Using PBEsol in GPAW 26.7.0, I calculate the elastic constant C33 of one candidate at a time until one of 9 crystals that contain indium reaches 103 GPa, within 3 GPa. Earlier calculations give the mean nearest-neighbour distance of each candidate, listed in the table below.

```
candidate	mean nearest-neighbour distance (Å)
In3CuP2Te2 (P-4m2)	2.5511
In3AuP2Te2 (P-4m2)	2.6145
InBSb2 (P-4m2)	2.4559
AlInSbP (R3m)	2.4836
InPO4 (I4_1/amd)	1.6684
InSb (wurtzite)	2.8102
In3AgP2Te2 (P-4m2)	2.6234
AlInS3 (R32)	2.4482
In2AsN (P-4m2)	2.3200
```

I choose the next candidate using a trend from earlier results: in crystals that contain indium, a larger mean nearest-neighbour distance mostly comes with a lower elastic constant C33.

The first candidate is In3AgP2Te2. Its elastic constant C33 comes out as 75 GPa. That is too low, so I turn to a crystal with a smaller mean nearest-neighbour distance: In3CuP2Te2, whose mean nearest-neighbour distance is 2.5511 Å. It gives 81 GPa. The linear estimate from the last two results is a mean nearest-neighbour distance of about 2.2860 Å. Among the remaining crystals, In2AsN with 2.3200 Å is nearest, and its result is 104 GPa. This candidate is the one I wanted, found after three runs.